# La2AuPt (Amm2): adjusting share of La replaced by Sr to reach a wanted lattice parameter a

At what share of La replaced by Sr does the lattice parameter a of La2AuPt (Amm2) come to 4.657 Å, within 0.010 Å? Calculations with SevenNet-0 in SevenNet 0.13.0 will settle this. We should keep in mind that runs can only be made at the following settings: 0, 8.33, 12.5 and 25 %.

Starting at 25 %, we find 4.824 Å. With the first run at one end of the range and its value too high, there is only one direction left to search. 12.5 % comes next and yields 4.688 Å. A straight line through the last two runs reaches the target at about 9.7 %. The nearest available setting is 8.33 %, and it gives 4.659 Å. That meets the tolerance, and we can stop after three runs.